Among 13 crystals that contain yttrium, one with a mean nearest-neighbour distance of 2.81 Å, within 0.05 Å, is sought. The mean nearest-neighbour distance is calculated for one candidate after another with optB86b-vdW in VASP. For every candidate, the mean atomic mass is already available, as listed below.

| candidate | structure | mean atomic mass (u) |
|---|---|---|
| YHF | half-Heusler | 36.3 |
| YScN2 | P4/mmm | 40.5 |
| YOs2ReSi2 | Cmmm | 118.6 |
| YPt6B2 | P6/mmm | 142.3 |
| Y2Sc5InN8 | C222 | 39.3 |
| Y3AlO | Pm-3m | 61.9 |
| Y3Mg2In | P-3m1 | 71.7 |
| Y2MgNiAu | Cmmm | 91.6 |
| YBi | rock salt | 148.9 |
| LaYV2O8 | I-4 | 38.1 |
| YIr2 | cubic Laves | 157.8 |
| YHSe | P-6m2 | 56.3 |
| YAlO3 | cubic perovskite | 32.8 |

The choice is guided by earlier results for crystals that contain yttrium, in which those with a higher mean atomic mass mostly have a larger mean nearest-neighbour distance.

A mean nearest-neighbour distance of 2.57 Å is obtained for the first candidate, YOs2ReSi2. As the value is too low, YPt6B2 is calculated next, its mean atomic mass being higher at 142.3 u. The result is 2.24 Å. Contrary to the rule of thumb, YPt6B2 gives a value further from the target, which shows that the mean atomic mass is not the only factor. The search goes on. As the value is too low, YIr2 is calculated next, its mean atomic mass being higher at 157.8 u. The result is 2.82 Å. With this result, the search is concluded. This crystal meets the target.